**Search among crystals that contain carbon for a target bulk modulus**

Which of 12 crystals that contain carbon has a bulk modulus of 253.4 GPa, within 4.0 GPa? I calculated the bulk modulus with PET-OMAD-S in UPET, one candidate at a time. I start from the formation energies obtained in earlier calculations, which the table below gives for each candidate.

| candidate | structure | formation energy (eV/atom) |
|---|---|---|
| Ti4Ta3VC8 | C2/m | −0.8399 |
| ZrHf3CN3 | R3m | −1.7583 |
| Ru4Si3C | R3 | −0.2887 |
| ZrWC | Ima2 | −0.0046 |
| SiGe2Sn3C6 | Cm | 0.5561 |
| Hf2TiC2N | P3m1 | −1.3277 |
| Ti2WMoCN | Imm2 | −0.7206 |
| Si2Ge3SnC6 | Cm | 0.2846 |
| Zr3C2 | R-3c | −0.7128 |
| Nb3C2 | P4/mbm | −0.3033 |
| NbSi3C4 | P3m1 | −0.0951 |
| Hf2NbC2N | P3m1 | −1.1906 |

For crystals that contain carbon, earlier results indicate that a higher formation energy mostly goes with a smaller value of bulk modulus, and I chose the candidates with this in mind.

A first run for Hf2TiC2N gives 239.4 GPa.

Too low, so I looked for a lower formation energy and took ZrHf3CN3 (−1.7583 eV/atom). The result is 249.6 GPa.

So this is the crystal that the search was meant to find, reached after two runs.